The task is to find which of 13 crystals of the WC type has an elastic constant C12 of 199.34 GPa, within 5.00 GPa. The elastic constant C12 is calculated for one candidate at a time, with PET-OMat-S in UPET. For reference, the table lists the volume per atom of each candidate, taken from earlier calculations.

```
candidate	volume per atom (Å³)
TaP	15.9
NiAg	14.3
ErSc	27.7
NiPd	13.3
WP	14.6
TaN	11.0
TaAs	17.6
ZrHf	22.9
WC	10.6
CuRh	13.2
CoCu	11.3
NbP	16.2
TaCu	15.5
```

To decide which candidate to try, we rely on earlier results for crystals of the WC type, in which those with a larger volume per atom mostly have a lower elastic constant C12.

For the first candidate, NiPd, the calculation gives 142.59 GPa.

As this falls short, the next choice is TaN, whose volume per atom of 11.0 Å³ is smaller, and its result is 197.61 GPa.

This is the crystal we were looking for, so the search ends here after two runs.